Finding the pressure that gives SrSnO3 (I4/mcm) the minimum direct gap I want

The question is at which pressure the minimum direct gap of SrSnO3 (I4/mcm) reaches 2.119 eV, within 0.020 eV, and PBEsol calculations in VASP are used to find it. Runs are only possible at 0, 1.5, 3 and 6 GPa, so the answer has to come from one of those settings.

The search begins at 0 GPa, which gives 1.901 eV. The first run used the setting at the very end of the range, and its result was too low, so the search continued with the settings on the only side left, beginning with 1.5 GPa. It gave 2.006 eV. Drawing a straight line through the two most recent points puts the target near 3.1 GPa, so the next run is at 3 GPa, the closest setting available, and it yields 2.109 eV. This is close enough to the target of 2.119 eV, and the search ends after three runs.